Target: a band gap of 0.18 eV ± 0.02 eV for YSc4N5 (I4/m). Parameter varied: thickness of a film with (100) faces. Method: LDA, CP2K 2026.2. Before these calculations, all structures were relaxed with r2SCAN. The available settings are limited to 3.6, 7.2, 10.8 and 14.4 Å, and each run uses one of these.

At 3.6 Å the first result is 0.95 eV.

The first run used an end setting of the range and its result was too high, so only settings on one side remain. The next is 10.8 Å, which gives 0.25 eV.

The step went in the right direction but not far enough, so the next run is at 14.4 Å, further on. It gives 0.19 eV.

This meets the target of 0.18 eV within the tolerance, and the search stops here.